Calculations with PBEsol in VASP 6.6.1 serve to find the biaxial strain in the (001) plane that brings the density of ZrHf2TiN4 (P2/m) to 10.58 g/cm³, to within 0.01 g/cm³. Calculations are available only at -1.5, -1, -0.5 and 0 %, so the answer must be chosen from these settings.

A first calculation at 0 % yields 10.40 g/cm³. The value so far is too low. Since stretching a crystal usually lowers its density, the next run uses -1 %, which gives 10.52 g/cm³. From a linear estimate based on the last two runs, the target should lie near -1.50 %. The run at -1.5 %, the nearest available setting, gives 10.58 g/cm³. The result is within the tolerance, which ends the search after three runs.